# Using share of Ti replaced by Zr to adjust the lattice parameter a of TiO2 (I4_1/amd)

The question is this. At which share of Ti replaced by Zr does the lattice parameter a of TiO2 (I4_1/amd) reach 4.0286 Å, within 0.0100 Å? We answer it with calculations using PBE in GPAW. The choice is restricted. Runs are possible at 0, 25, 50, 75 and 100 %, and not at values in between.

A first calculation at 75 % gives 3.9648 Å.
Too low. Since one run gives no direction, the next run is at 100 %, and it yields 4.0221 Å.
That is close enough to 4.0286 Å, and we can stop here.